Task: find the biaxial strain in the (001) plane at which the volume per atom of AuRhPb4 (I422) reaches 25.0 Å³, within 0.1 Å³. Calculations use PBE in Quantum ESPRESSO 7.5. No settings other than -1, 0, +1 and +2 % can be run.

At 0 %, the first calculation yields 24.7 Å³. The result so far is too low, and stretching a crystal usually gives it more volume. On that basis the search continues with +2 %, which returns 25.3 Å³.

By a linear estimate the target lies at about +1.0 %. The nearest setting, +1 %, is run next and gives 25.0 Å³. This agrees with the target within tolerance, which ends the search.